## Tuning the band gap of LaTa2AgO7 (I-4m2) through the strain along [110] under uniaxial stress

This search concerns LaTa2AgO7 (I-4m2). We want its band gap to come to 1.514 eV, within 0.007 eV, by choosing the strain along [110] under uniaxial stress. Each setting is calculated with PBE in VASP 6.6.1. Only a fixed set of settings is available. These are -2, -1, 0, +1 and +2 %.

We begin with 0 %. This gives 1.484 eV. The value is too low. To find the direction, we try +1 %. This gives 1.447 eV. A straight line through the last two runs reaches the target at about -0.8 %. The nearest available setting is -1 %. It gives 1.515 eV. The value lies within the tolerance. We stop after three runs.